The aim here is to find the pressure that gives ZrMoO5 (I4mm) a band gap of 0.972 eV within 0.010 eV. All calculations were done with LDA in SIESTA. Before these calculations, I relaxed all structures with PBEsol. Only 0, 4, 8 and 12 GPa can be used as settings.

The first run, at 0 GPa, gives 0.686 eV. The value from the first run, taken at an end of the range, was too low. The settings left to try all lie on the same side of it. Of these, 4 GPa is next, with a result of 0.738 eV.

The change was in the right direction but too small. Going further, to 12 GPa, gives 0.976 eV. This falls within the tolerance, which ends the search after three runs.

For reference, all of these runs are collected in the following table in the order I made them.

\begin{tabular}{lr}
\hline
pressure (GPa) & band gap (eV) \\
\hline
0 & 0.686 \\
4 & 0.738 \\
12 & 0.976 \\
\hline
\end{tabular}